**Screening crystals that contain mercury by density of states near the Fermi level**

Question: which of 13 crystals that contain mercury reaches a density of states near the Fermi level of 0.19 states/eV per atom, within 0.03 states/eV per atom? I answer it one calculation at a time, with PBEsol in the unnamed code. The mean nearest-neighbour distance of every candidate is already known from earlier calculations. I list them here.

```
candidate	mean nearest-neighbour distance (Å)
CdHgTeS (P4/mmm)	2.86
Hg2Ge (I4_1/amd)	3.03
HgSnPb2Te4 (P4/mmm)	3.14
AgHgN (P-6m2)	2.14
HgSbSe2 (R-3m)	2.90
Hg2SnS3 (P-3m1)	2.75
AgHgI2 (P3m1)	2.85
Hg3SnTe2S2 (P4/mmm)	2.85
Cd3HgSe4 (R-3m)	2.81
Hg2TeS (R-3m)	2.82
AlCu5Hg2 (I4/mmm)	2.56
Cu2HgPbTe4 (I-42m)	2.63
Ac4CdHgGe2 (R-3m)	3.38
```

My choice follows earlier results for crystals that contain mercury, in which the density of states near the Fermi level is mostly higher where the mean nearest-neighbour distance is larger.

I begin with CdHgTeS and get a density of states near the Fermi level of 0.30 states/eV per atom. The result is above the target, so the next pick has a smaller mean nearest-neighbour distance. That is Hg2SnS3, with 2.75 Å, and it gives 0.21 states/eV per atom. This crystal fits, which ends the search.